Using PBE in VASP, I calculate the volume per atom of one candidate at a time, looking among 12 crystals of space group I4/mmm that contain oxygen for a value of 13.64 Å³ within 0.80 Å³. Known values of the mean atomic mass for the candidates:

```
candidate  mean atomic mass (u)
HfMoO4                    56.41
InBiO                    113.27
Si4O                      25.67
La5O                     118.42
Ga2O3                     37.49
La2Y2O                    94.33
Ni2Te2O                   77.72
LuPd2O2                   83.96
MgO                       20.15
Na2Al2O                   23.19
SrSn2O3                   62.17
Lu4ZrO                   134.52
```

I rely on a trend from earlier results for crystals of space group I4/mmm that contain oxygen: those whose mean atomic mass is higher mostly have a volume per atom that is larger.

First, La2Y2O: 30.22 Å³. Too high. I pick MgO, with a lower mean atomic mass of 20.15 u, and get 9.55 Å³. A straight line through the last two results puts the target at a mean atomic mass of about 34.83 u. Of those left, Ga2O3 comes nearest (37.49 u), and it gives 13.23 Å³. The result is close enough to 13.64 Å³. I take this crystal as the answer.